Target: a width of the top valence band of 2.75 eV for PbSe (rock salt), within 0.04 eV. The setting varied is isotropic strain, and the width of the top valence band is calculated with PBEsol using the unnamed code. Runs are available only at -1, -0.5, 0, +0.5, +1, +1.5, +2, +2.5 and +3 %.

At 0 %, the starting point, the result is 3.32 eV. Too high. With only one point the direction is unclear, so +1.5 % was tried next, giving 3.01 eV. The last step went the right way but not far enough, so +2.5 %, further on, is next. It gives 2.81 eV. Drawing a straight line through the last two results puts the target near +2.80 %. At +3 %, the nearest setting available, the result is 2.72 eV. The result meets the target (2.75 eV) within tolerance. Search complete.

Each run discussed so far appears in the following table, listed in the order it was made.

| strain (%) | top valence band width (eV) |
|---|---|
| 0 | 3.32 |
| 1.5 | 3.01 |
| 2.5 | 2.81 |
| 3 | 2.72 |